Target: a maximum gap near the Fermi level of 0.429 eV, within 0.040 eV, among 14 arsenic-doped crystals. Each candidate is calculated separately with r2SCAN+rVV10 in the unnamed plane-wave code.

Table: change in volume per atom of the candidates, from earlier calculations.

```
candidate  crystal structure                      defect  change in volume (%)
CuInS2                 I-42d  As-doped, cell of 32 atoms                 0.745
GaN              zinc blende  As-doped, cell of 54 atoms                 2.943
Si9Sn                    R3m  As-doped, cell of 40 atoms                -1.534
W4SeS7                  P3m1  As-doped, cell of 48 atoms                -0.187
Cu2SiS3               Cmc2_1  As-doped, cell of 36 atoms                 0.950
HfSnSe2S2               P3m1  As-doped, cell of 24 atoms                -0.090
WMoTeSe3                  Cm  As-doped, cell of 24 atoms                -0.828
Pt2Bi2O7               Fd-3m  As-doped, cell of 44 atoms                -0.527
WMoS4                  P-6m2  As-doped, cell of 24 atoms                -0.186
ZnGaNO                Pca2_1  As-doped, cell of 32 atoms                 4.583
ZnCN2                  I-42d  As-doped, cell of 32 atoms                 5.349
W2TeSe3                 P3m1  As-doped, cell of 24 atoms                -1.203
PbTiO3                  P4mm  As-doped, cell of 40 atoms                 2.013
Al4C3                   R-3m  As-doped, cell of 63 atoms                 2.624
```

For arsenic-doped crystals, earlier results indicate that the maximum gap near the Fermi level is mostly larger when the change in volume per atom is larger. This is used to select candidates.

Run 1: As-doped Cu2SiS3, maximum gap near the Fermi level 1.215 eV. Too high. Moving to a smaller change in volume per atom, As-doped Si9Sn (-1.534 %) is calculated next and gives 0.447 eV. This crystal satisfies the tolerance for the target value 0.429 eV, which ends the search after two runs.